Choosing the strain along [100] under uniaxial stress at which ScTaC2 (Pmmn) attains a required density

For ScTaC2 (Pmmn), which strain along [100] under uniaxial stress gives a density of 9.11 g/cm³, within 0.01 g/cm³? We answer this with calculations in VASP, using PBEsol. A run may be requested at -3, -2, -1 and 0 %, but not at any other setting.

At -3 %, the starting point, the result is 9.22 g/cm³.

As things stand the result is too high. We know that stretching a crystal usually lowers its density, and this points towards -2 %. That setting gives 9.16 g/cm³.

A straight line through the last two runs reaches the target at about -1.2 %. The nearest available setting is -1 %, which gives 9.11 g/cm³.

Since this is close enough to 9.11 g/cm³, the search ends at this point.

Taken together, the runs form the table below, arranged in the order in which they were made.

```json
[
  {"strain (%)": -3, "density (g/cm³)": 9.22},
  {"strain (%)": -2, "density (g/cm³)": 9.16},
  {"strain (%)": -1, "density (g/cm³)": 9.11}
]
```